# Searching films with (100) faces for a target electron affinity

We search 10 films with (100) faces for an electron affinity of 2.93 eV, allowing 0.10 eV. One candidate at a time is calculated with PBEsol in GPAW 26.7.0. Before the search, the band gap of each candidate is known from previous calculations, as listed below.

```
candidate      crystal structure                    film  band gap (eV)
Hf5S2O8(100)                   –  12 Å, S at the surface           1.43
Nb2O5(100)                  C2/m                   6.4 Å           1.96
AlIn2P3(100)               I-4m2                   6.1 Å           0.43
Mg5ZnO6(100)                C2/m                   6.3 Å           3.04
SiGe2(100)                  C2/m        11.9 Å, H-capped           0.89
Al5As4P(100)                Imm2                   4.0 Å           1.95
ZnCd2S3(100)                  C2                  18.0 Å           1.54
BaSrTiO4(100)               I4mm                   3.9 Å           2.92
WO3(100)                  P4/ncc                   7.9 Å           1.64
InB2P3(100)                 Imm2                   3.4 Å           1.48
```

Guide for the search: in earlier results for films with (100) faces, a larger band gap mostly came with a smaller electron affinity.

Starting with ZnCd2S3(100), the electron affinity comes out as 4.47 eV. The value exceeds the target. A crystal with a larger band gap is next, Nb2O5(100) with 1.96 eV, and it gives 3.88 eV. A straight line through the last two points reaches the target at a band gap near 2.64 eV. Closest among the rest is BaSrTiO4(100), with 2.92 eV, giving 1.13 eV. The search ends without a match. From the results so far and the rule that guided the search, the wanted crystal should have a band gap between 1.96 eV and 2.92 eV. None of the untried candidates falls in that range. The closest result is that of Nb2O5(100), with 3.88 eV.